The target is a band gap of 0.4 eV, within 0.1 eV, among 13 crystals that contain indium. We evaluate the candidates singly with r2SCAN+D3(BJ) in the unnamed code. The following table collects the mean nearest-neighbour distance of the candidates, taken from earlier calculations.

```
candidate,structure,mean nearest-neighbour distance (Å)
GaInP2,P3m1,2.4028
AlInS3,R32,2.4460
GaInSeS,P-6m2,2.4794
GaIn3O6,R3,2.0396
Al2GaInN4,I-4,1.9266
In3Cu2,C2/m,2.7102
InAgSe2,I-42d,2.6077
AlInSO2,P1,1.9630
GaInS3,R-3,2.4347
GaInCuO4,R3m,1.9551
InS,rock salt,2.8032
ScInS3,P3m1,2.4600
YInO3,R32,2.1761
```

Earlier results for crystals that contain indium show that those with a larger mean nearest-neighbour distance mostly have a smaller band gap. This guides the choice of candidates.

1. Our first calculation, on GaInSeS, returns 1.2 eV.
2. Too high. The next candidate, In3Cu2, has a larger mean nearest-neighbour distance (2.7102 Å) and yields 0.0 eV.
3. From a linear estimate, the target lies at a mean nearest-neighbour distance of about 2.6333 Å. Among the candidates left, InAgSe2 is closest with 2.6077 Å, giving 0.4 eV.

This crystal meets 0.4 eV, and the search concludes.